For Ga5Sb2As3 (R3m), I searched for the pressure that brings the density to 5.66 g/cm³ ± 0.03 g/cm³. All runs used PBE in the unnamed plane-wave code. Calculations can be carried out at 0, 2, 4 and 6 GPa and at no other setting.

Starting point: 0 GPa, result 5.17 g/cm³. The value so far is too low. Since pressure raises the density, I moved to 2 GPa, which gave 5.36 g/cm³. A straight line through the last two runs reaches the target at about 5.2 GPa. The nearest available setting is 6 GPa, which gave 5.67 g/cm³. The result lies within the tolerance of the target, so no further runs are needed.